## A target band gap among crystals that contain yttrium

Which of these 13 crystals that contain yttrium has a band gap of 2.993 eV, within 0.100 eV? We calculate the band gap one candidate at a time with optB86b-vdW in VASP 6.6.1. The crystal structures were relaxed beforehand with PBEsol, a different method from the one used here. Here is the mean atomic mass of every candidate, which we know beforehand.

| candidate | structure | mean atomic mass (u) |
|---|---|---|
| YScAlN3 | I4mm | 33.81 |
| Ba3Y2O6 | I4/mmm | 62.35 |
| LaYScBiO6 | Pm | 57.77 |
| YGa2 | P6/mmm | 76.12 |
| Y2MnCoO6 | P-6m2 | 38.77 |
| YNbO4 | P2_1 | 40.97 |
| YSe | rock salt | 83.94 |
| YScGaN3 | I4mm | 40.93 |
| Y2GaInSe6 | P-6m2 | 83.62 |
| YNbO4 | P2/c | 40.97 |
| YVO4 | I4_1/amd | 33.97 |
| YP | rock salt | 59.94 |
| YNb3Mn3Ge6 | P6mm | 74.48 |

We can use what is known for crystals that contain yttrium. In earlier results, those with a higher mean atomic mass mostly had a smaller band gap, so that is how we pick. For YGa2, the first candidate, the band gap is 0.000 eV. That is too low, so the next pick has a lower mean atomic mass: YVO4, at 33.97 u. It gives 2.944 eV. So YVO4 does it: 2.944 eV, reached in two runs.